Target: a volume per atom of 13.46 Å³ (tolerance 0.02 Å³) for Ti2VWSi8 (C222), to be reached by adjusting the biaxial strain in the (001) plane. Method CHGNet 0.3.0, code the chgnet package. Runs are possible at -3, -2, -1 and 0 % only.

Run 1, at −3 %: 13.25 Å³. Stretching a crystal usually gives it more volume. With the value too low, −2 % is the next setting, and it yields 13.36 Å³. The last two results, joined by a straight line, reach the target at about −1.1 %. At −1 %, the nearest available setting, the result is 13.46 Å³. This is within the tolerance, and the search ends after three runs.